At which biaxial strain in the (0001) plane does the mean nearest-neighbour distance of GeTe (R3m) reach 2.792 Å, within 0.002 Å? We answer this with calculations using PBEsol in VASP 6.6.1. The available settings are -3, -2, -1 and 0 %. Values between them cannot be run.

Starting at 0 %, the calculation gives 2.833 Å.

At this point the result is too high. It is known that stretching a crystal usually moves its atoms apart. Applying this, the next setting is -2 %, and the run gives 2.805 Å.

The linear estimate from the last two runs is about -2.9 %. At -3 %, the nearest available setting, the result is 2.791 Å.

The result meets the target of 2.792 Å within the tolerance. The search stops here.